We look for the biaxial strain in the (100) plane at which ZrHf2WC4 (C2/m) has a volume per atom of 12.09 Å³. A deviation of up to 0.01 Å³ is accepted. The calculations use SevenNet-l3i5 in SevenNet. We can run calculations at the following settings only: -1.5, -1, -0.5 and 0 %.

The first setting tried is 0 %. The calculation gives 12.16 Å³. The current value is too high. From physics, stretching a crystal usually gives it more volume. The search therefore moves to -1 %. This run gives 12.02 Å³. A straight line through the two latest runs suggests about -0.50 %. The run is made at -0.5 %, the closest available setting. It gives 12.09 Å³. This is within the tolerance of the target. The search stops here.

The table below lists all runs described above, in the order in which they were made.

```
strain (%)  volume per atom (Å³)
0                          12.16
-1                         12.02
-0.5                       12.09
```